We want to find the pressure at which SiO2 (P3_221) has a band gap of 5.80 eV, within 0.02 eV. To find it, we use calculations with PBE, carried out in the unnamed code. Calculations are available only at the following settings: 0, 1.5, 3 and 6 GPa.

A first run at 0 GPa yields 5.68 eV. Since the first run already sat at one end of the range of settings and its value was too low, the remaining candidates all lie on one side of it. Of these, 1.5 GPa comes next, and it gives 5.79 eV. That is close enough to 5.80 eV, and the search stops after two runs.